The task here is to find the biaxial strain in the (010) plane at which the volume per atom of ZrHfTi2Si4 (Pm) comes to 16.627 Å³, within 0.020 Å³. We answer it by calculation with SevenNet-l3i5 in SevenNet 0.13.0. For this question the available settings are 0, +1, +2 and +3 %, and the answer must be drawn from among them.

The first run, at 0 %, gives 16.284 Å³. It helps here to recall that stretching a crystal usually gives it more volume. The value obtained so far is too low, so the next run uses +2 %, on the side this indicates, and yields 16.615 Å³. This is close enough to the target, and no further run is needed.